The aim is to identify, among 13 crystals of space group Fm-3m, one whose minimum direct gap equals 3.166 eV within 0.100 eV. Each candidate is calculated separately in SIESTA 5.4.2 using AM05.

Previous calculations give the following values of the mean nearest-neighbour distance for the candidates.

```
candidate  mean nearest-neighbour distance (Å)
NaLaZr2O6                                 2.23
Sr2TiSnO6                                 2.13
RbLiTa2O6                                 2.15
Ba2TiSnO6                                 2.17
K2PtCl6                                   2.58
Ca2TiSnO6                                 2.11
Cs2PdCl6                                  2.61
TaAlPb2O6                                 2.11
K2TaSbO6                                  2.15
NaAsF6                                    1.84
Rb2TeCl6                                  2.83
Cs2PtBr6                                  2.77
NaSbF6                                    1.97
```

Earlier results for crystals of space group Fm-3m show that those with a larger mean nearest-neighbour distance mostly have a smaller minimum direct gap. This trend guides the choice of the next candidate.

The search begins with NaSbF6, for which the calculated minimum direct gap is 4.441 eV.

That is too high, so the next candidate has a larger mean nearest-neighbour distance: NaLaZr2O6, at 2.23 Å. It gives 2.568 eV.

With the value too low, Ca2TiSnO6 is chosen next for its smaller mean nearest-neighbour distance of 2.11 Å. The calculation returns 3.200 eV.

The result is within the tolerance, and the search ends with this crystal.